This workflow searches 8 crystals of space group Cm for a band gap of 3.713 eV, accepting results within 0.100 eV. Each candidate is calculated in turn with revPBE in GPAW. All structures were first relaxed with PBE and then used unchanged in the calculations.

The table below gives the known mean atomic mass of every candidate.

| candidate | mean atomic mass (u) |
|---|---|
| Ga2Ge2Te5 | 102.52 |
| Al5Ga3N8 | 28.51 |
| In3BAs2P2 | 70.88 |
| Sc2Ge2Te5 | 97.02 |
| TaNb5W6 | 145.71 |
| Y3AlO6 | 38.97 |
| Al5GaP6 | 32.54 |
| Cd4TeSe2S | 95.91 |

Among crystals of space group Cm, a higher mean atomic mass has mostly gone with a smaller band gap in earlier results. The search uses this to decide which candidate to try. The search starts with TaNb5W6. Its band gap comes out at 0.000 eV. Too low. The next choice is Y3AlO6, whose mean atomic mass of 38.97 u is lower, and it yields 3.685 eV. This is the crystal the search was looking for, so it ends here.